## Screening indium-doped crystals for a target maximum gap near the Fermi level

We sought, among 10 indium-doped crystals, a crystal with a maximum gap near the Fermi level of 2.28 eV to within 0.10 eV. Candidates were calculated one after another with PBEsol using VASP. For each candidate, the change in volume per atom is already available from earlier calculations and is given in the table below.

| candidate | crystal structure | defect | change in volume (%) |
|---|---|---|---|
| Ga3As2P | P6_3mc | In-doped, cell of 36 atoms | 1.3 |
| ZrSn3O8 | Immm | In-doped, cell of 24 atoms | 1.4 |
| Zn2SeS | P3m1 | In-doped, cell of 36 atoms | 2.4 |
| Cu2HgSiS4 | Pmn2_1 | In-doped, cell of 32 atoms | 0.8 |
| Mg3Pb3SeS5 | P3m1 | In-doped, cell of 48 atoms | -0.6 |
| ZnSiO3 | R3m | In-doped, cell of 35 atoms | 2.7 |
| Si2SnO6 | C2 | In-doped, cell of 36 atoms | 1.3 |
| AlGa3O6 | R3 | In-doped, cell of 40 atoms | 2.9 |
| AlN | rock salt | In-doped, cell of 32 atoms | 3.7 |
| ZnHgS2 | P3m1 | In-doped, cell of 32 atoms | 0.6 |

For indium-doped crystals, earlier results indicate that the maximum gap near the Fermi level is mostly larger where the change in volume per atom is larger. The search made use of this relation.

The first candidate, In-doped AlN, gives a maximum gap near the Fermi level of 4.10 eV.

As the result exceeds the target, we turned to a crystal with a smaller change in volume per atom, namely In-doped Zn2SeS (2.4 %), which yields 1.27 eV.

Fitting a straight line to the last two points, the target corresponds to a change in volume per atom near 2.9 %. In-doped AlGa3O6, at 2.9 %, is the nearest candidate left and yields 2.89 eV.

A straight line through the two most recent results meets the target at a change in volume per atom near 2.7 %. The nearest remaining candidate, In-doped ZnSiO3 with 2.7 %, gives 1.87 eV.

The search concluded without a match. On the basis of the results obtained and the rule that guided the selection, the desired crystal should have a change in volume per atom between 2.7 % and 2.9 %, but none of the untried candidates falls within this interval. The closest result was that of In-doped ZnSiO3, at 1.87 eV.